We want the biaxial strain in the (010) plane at which CoMo2S4 (C2/m) has a density of 5.91 g/cm³, within 0.01 g/cm³. To find it, runs are made with PBE in CP2K 2026.2. Only the settings -2.25, -1.5, -0.75 and 0 % are available for calculation.

A first calculation at 0 % yields 5.85 g/cm³.

As things stand the result is too low. We know that stretching a crystal usually lowers its density, and this points towards −0.75 %. That setting gives 5.91 g/cm³.

The value lies inside the tolerance, so the search finishes with two runs.